Search over biaxial strain in the (100) plane for the target density of states near the Fermi level of Sc2AlGa (Cmmm)

The question is which biaxial strain in the (100) plane gives Sc2AlGa (Cmmm) a density of states near the Fermi level of 0.657 states/eV per atom, within 0.005 states/eV per atom. It was answered by calculations with PBE in FLEUR MaX-R8.1. Calculations are available only at the following settings: 0, +0.8, +1.6 and +2.4 %.

At +2.4 %, the starting point, the result is 0.696 states/eV per atom.

The first run sat at one end of the available settings and its value came out too high. That leaves only the settings on one side, so the next run uses +1.6 %, which gives 0.658 states/eV per atom. That meets the target within the tolerance, which ends the search after two runs.